**Adjusting biaxial strain in the (10-10) plane to reach a set in-plane stress for SiC (P3m1)**

At which biaxial strain in the (10-10) plane does the in-plane stress of SiC (P3m1) come to 13.04 GPa, within 2.00 GPa? This is determined by calculations with MACE-MPA-0 in MACE 0.3.16. No settings other than -3, -1.5, +1.5 and +3 % can be run.

The first run, at -1.5 %, gives -8.12 GPa. The result so far is too low, and more stretching needs more tensile stress. On that basis the search continues with +1.5 %, which returns 7.33 GPa. The last two runs, joined by a straight line, point to roughly +2.6 %. Run at +3 %: 14.02 GPa. The search ends here, since the result is close enough to the target. Total: three runs.

The table below lists all runs described above, in the order in which they were made.

```
strain (%)  in-plane stress (GPa)
-1.5                        -8.12
1.5                          7.33
3                           14.02
```